**Finding a target Drude plasma energy among crystals of two elements**

We search among 13 crystals of two elements for one whose Drude plasma energy equals 5.86 eV to within 0.20 eV. Each candidate is calculated in turn, using AM05 in VASP. Each candidate's Fermi velocity is available from earlier calculations, and the table that follows sets these values side by side.

| candidate | mean Fermi velocity (×10⁵ m/s) |
|---|---|
| AlCo (CsCl type) | 3.2 |
| TaRe2 (CdI2 type) | 6.2 |
| ScRu (CsCl type) | 5.3 |
| AlRe2 (I4/mmm) | 4.9 |
| AlCu (CsCl type) | 8.8 |
| CoSi2 (fluorite) | 7.6 |
| AlP2 (P6/mmm) | 12.8 |
| AlRu (CsCl type) | 5.7 |
| ZrC (rock salt) | 5.6 |
| ZnNi (P4/mmm) | 7.3 |
| AlAu2 (I4/mmm) | 11.6 |
| AlRh (CsCl type) | 5.7 |
| AgAu (P4/mmm) | 12.0 |

For crystals of two elements, earlier results suggest that the Fermi velocity and the Drude plasma energy tend to rise together: a higher Fermi velocity mostly comes with a higher Drude plasma energy. This guides the choice of candidates.

For the first candidate, TaRe2, the Drude plasma energy is found to be 8.19 eV. Because the last value is too high, the next candidate should have a lower Fermi velocity. AlCo, at 3.2 ×10⁵ m/s, is chosen and yields 4.06 eV. From the last two points, a straight line reaches the target at a Fermi velocity of about 4.5 ×10⁵ m/s. We therefore calculate AlRe2, whose Fermi velocity of 4.9 ×10⁵ m/s is closest, and obtain 4.87 eV. Because the last value is too low, the next candidate should have a higher Fermi velocity. AlRu, at 5.7 ×10⁵ m/s, is chosen and yields 7.86 eV. If the last two results are joined by a straight line, the target falls at a Fermi velocity of about 5.2 ×10⁵ m/s. The nearest candidate still available is ScRu, at 5.3 ×10⁵ m/s, with a result of 7.54 eV. The results gathered so far, read alongside the rule that steered the search, point to a Fermi velocity somewhere between 4.9 ×10⁵ m/s and 5.3 ×10⁵ m/s for the crystal we are looking for. None of the remaining candidates lies in that range, so the search stops here. Of all the crystals computed, AlRe2 came nearest, at 4.87 eV.